Adjustment of the Fermi velocity of ZnPd (P4/mmm) by strain along [001] under uniaxial stress

This entry records the search for the strain along [001] under uniaxial stress at which the Fermi velocity of ZnPd (P4/mmm) reaches 11.62 ×10⁵ m/s, within 0.01 ×10⁵ m/s. Each run is a PBEsol calculation performed in VASP. Calculations are available only at the following settings: -1.6, -0.8, 0, +0.8 and +1.6 %.

The first run, at 0 %, gives 11.51 ×10⁵ m/s. The value is too low, and one run alone does not indicate how the setting should change. A second calculation at -0.8 % yields 11.41 ×10⁵ m/s. The straight line defined by the last two runs meets the target at approximately +0.88 %. The next run is therefore made at +0.8 %, the nearest available setting, giving 11.59 ×10⁵ m/s. The change went the right way but fell short of the target. The setting is therefore moved further, to +1.6 %, where the result is 11.62 ×10⁵ m/s. This is close enough to the target of 11.62 ×10⁵ m/s to satisfy the tolerance. The search therefore ends, having required four runs.

The runs described above are listed below in the order in which they were carried out.

| strain (%) | mean Fermi velocity (×10⁵ m/s) |
|---|---|
| 0 | 11.51 |
| -0.8 | 11.41 |
| 0.8 | 11.59 |
| 1.6 | 11.62 |